At which strain along [0001] under uniaxial stress does the mean nearest-neighbour distance of Zn4Hg4SeS7 (P3m1) reach 2.4435 Å, within 0.0008 Å? We answered this with calculations using PET-OMat-S in UPET. The available runs are restricted to -4.5, -3, -1.5 and 0 %, and intermediate settings were not computed.

At 0 %, the starting point, the result is 2.4508 Å.

Given that stretching a crystal usually moves its atoms apart, a value that is too high points toward -3 %, and the run there gave 2.4382 Å.

A linear estimate from the last two runs points to about -1.7 %. We used -1.5 %, as near to this as possible, and found 2.4438 Å.

With this the target of 2.4435 Å is met within the tolerance, and the search is complete.